Question: which of 9 crystals of space group R-3m that contain silicon has a formation energy of -0.37 eV/atom, within 0.03 eV/atom? The formation energy is calculated with PBEsol in the unnamed plane-wave code, one candidate at a time. Earlier calculations give the volume per atom of each candidate:

```
candidate   volume per atom (Å³)
NiRuSi4                     13.9
MgSiN2                       8.4
Co3Pt2Si10                  13.8
NiPdSi4                     14.5
Mn2GaCo4Si                  10.9
TaSiC2                       9.7
CoNi2IrSi8                  13.4
BaSi2                       26.5
HfSi5N8                      9.2
```

For crystals of space group R-3m that contain silicon, volume per atom and formation energy mostly rise together: a larger volume per atom, a higher formation energy. This guides which candidate comes next.

CoNi2IrSi8 is calculated first. It gives -0.52 eV/atom.

This is too low. The next candidate is NiRuSi4, whose volume per atom is larger, at 13.9 Å³. It gives -0.41 eV/atom.

Too low. Next is a crystal with a larger volume per atom, NiPdSi4 at 14.5 Å³. Result: -0.35 eV/atom.

This is the crystal searched for. The search ends.